## Candidate search for a given ionisation energy among films with (110) faces that contain phosphorus

The question is which of 11 films with (110) faces that contain phosphorus reaches an ionisation energy of 5.908 eV within 0.050 eV. Calculations with HSE06 in VASP 6.6.1 address one candidate at a time. Structures: relaxed with PBEsol prior to these calculations.

Previously calculated band gaps of the candidates are as follows.

| candidate | crystal structure | film | band gap (eV) |
|---|---|---|---|
| BP(110) | zinc blende | 19.2 Å | 1.1 |
| YInP2(110) | – | 8 Å, Y at the surface | 1.1 |
| Ti2Rh2AsP(110) | – | 8 Å, P at the surface | 0.6 |
| InP(110) | – | 8 Å, P at the surface | 2.0 |
| Ga2AsP(110) | – | 8 Å, As at the surface | 1.6 |
| Be5Sn5Sb6P4(110) | – | 11 Å, P at the surface | 0.5 |
| AlP(110) | zinc blende | 9.7 Å | 1.7 |
| Al2AsP(110) | – | 8 Å, P at the surface | 1.9 |
| Ga2SbP(110) | – | 9 Å, P at the surface | 1.1 |
| GaP(110) | – | 8 Å, P at the surface | 1.9 |
| Al3Sb2P(110) | Cmc2_1 | 12.5 Å | 1.9 |

Earlier results for films with (110) faces that contain phosphorus show that those with a larger band gap mostly have a higher ionisation energy. This guides the choice of candidates. Be5Sn5Sb6P4(110) is calculated first: 5.080 eV. The value is too low. BP(110), with a larger band gap of 1.1 eV, comes next and gives 5.925 eV. This crystal matches the target of 5.908 eV. The search ends after two runs.